Which biaxial strain in the (001) plane gives Cu2ZnSnS4 (I-42m) a density of 4.421 g/cm³, within 0.004 g/cm³? Runs with PBE in GPAW 26.7.0 are used to find it. Runs are available only at -0.8, 0, +0.8 and +1.6 %.

At 0 %, the first run gives 4.450 g/cm³. So far the result is too high. Because stretching a crystal usually lowers its density, the search moved to +1.6 %. That run gave 4.397 g/cm³.

A straight line through the last two runs reaches the target at about +0.88 %. The nearest available setting is +0.8 %. It gives 4.423 g/cm³. The target of 4.421 g/cm³ is reached within the tolerance. The search ends here after three runs.